We look for the biaxial strain in the (001) plane that gives Si5SnC6 (Cm) a mean nearest-neighbour distance of 1.9195 Å, within 0.0010 Å. Each run is a GFN1-xTB calculation in tblite. The available settings are -3.6, -2.4, -1.2 and 0 %. No other values can be used.

The first run is at 0 %. It gives 1.9290 Å. So far the result is too high. We use a known fact here: stretching a crystal usually moves its atoms apart. This points to −2.4 %, which gives 1.9107 Å.

We draw a straight line through the last two results. It meets the target at about −1.2 %. We run at −1.2 %, the closest setting we have, and get 1.9200 Å. That meets the target of 1.9195 Å. No more runs are needed.